# Finding the pressure that gives Y2PF3 (Cmmm) a chosen density

We want the pressure at which Y2PF3 (Cmmm) has a density of 3.25 g/cm³. A deviation of up to 0.01 g/cm³ is acceptable. The calculations use PET-MAD-S 1.6 in UPET 0.3.1. Only the settings 0, 2, 4 and 6 GPa are open to us.

The search starts at 6 GPa, which gives 3.34 g/cm³.

At this point the value is too high. A known fact helps here: pressure raises the density. It points the search toward 4 GPa. The value for 4 GPa is 3.25 g/cm³.

The target was 3.25 g/cm³. This result lies within the tolerance, so we stop after two runs.